Picking out one of the crystals of four elements with a given volume per atom

The task is to find, among 12 crystals of four elements, a crystal with a volume per atom of 9.95 Å³, to within 0.50 Å³, calculating one candidate at a time with SevenNet-0 in SevenNet.

We already know the mean atomic mass of all the candidates:

| candidate | structure | mean atomic mass (u) |
|---|---|---|
| YSc2In2N5 | R3m | 48 |
| Mn5HgSe2S4 | P3m1 | 63 |
| KNaNb2O6 | R3m | 34 |
| ScSn2BiO6 | Amm2 | 59 |
| Sb4TeSO4 | Cmmm | 71 |
| LuZnCuAs2 | P3m1 | 91 |
| ZrHfGe2O8 | P2 | 45 |
| Mg2ZnCdTe4 | P3m1 | 92 |
| TaNb2Al7Co2 | Cm | 56 |
| Zr2HfNbO8 | Amm2 | 48 |
| Si2GeSnO8 | P2/m | 31 |
| TiMo2SnS8 | C2/m | 51 |

So, going by earlier results for crystals of four elements, a higher mean atomic mass mostly means a larger volume per atom, and that is how the candidate is chosen.

Beginning with YSc2In2N5, we get a volume per atom of 12.74 Å³. The value lies above the target. A crystal with a lower mean atomic mass should help, so ZrHfGe2O8 (45 u) is next, giving 12.62 Å³. The result is too high, so a crystal with a lower mean atomic mass comes next: KNaNb2O6, with a mean atomic mass of 34 u. It gives 13.37 Å³. Contrary to the rule of thumb, KNaNb2O6 ends up further from the target. Clearly more than the mean atomic mass matters, but the search continues. We're above the target, so we pick Si2GeSnO8, whose mean atomic mass of 31 u is lower. That gives 9.62 Å³. Si2GeSnO8 comes out at 9.62 Å³, which meets the target, and the search ends after four runs.